The aim is to find the isotropic strain that brings the pressure of ZnS (zinc blende) to −2.3 GPa, to within 0.4 GPa. Each run is a calculation with LDA in the unnamed plane-wave code. Calculations are available only at -3, -2, -1.5, -0.5, +0.5, +1, +2, +2.5 and +3 %.

At −1.5 %, the first calculation gives 4.3 GPa. The value found up to this point is too high. Compressing the lattice raises the pressure, so the search moves to +0.5 %, where the result is −1.3 GPa. Drawing a straight line through the last two results puts the target near +0.86 %. The run is made at +1 %, the nearest available setting, and gives −2.4 GPa. Since the value is now within the tolerance, no further runs are needed. The search took three runs in all.